The question is which biaxial strain in the (110) plane brings the band gap of CdGeP2 (I-42d) to 0.614 eV, within 0.010 eV. It is answered with PBEsol in VASP. Values are available at 0, +0.8, +1.6 and +2.4 %. Other settings have no entries.

The first run, at +1.6 %, gives 0.688 eV. This is too high. One run does not show which way to go, so a second run is made at +2.4 %. It gives 0.608 eV. The result is within the tolerance, so no further run is needed. An interpolation between the runs gives exactly 0.614 eV at about +2.340 %.